## TaNbP2 (Cm): dependence of the lattice parameter b on pressure

Target: a lattice parameter b of 3.321 Å (tolerance 0.003 Å) for TaNbP2 (Cm), adjusted through the pressure. Method: PBE, GPAW. Calculations are available only at 0, 3, 6 and 12 GPa.

The search starts at 0 GPa, with a result of 3.338 Å. The result is too high. The side of the next step is fixed by the fact that pressure usually shortens the lattice parameters, and the run at 3 GPa gave 3.323 Å. This meets the target within the tolerance, so the search terminates.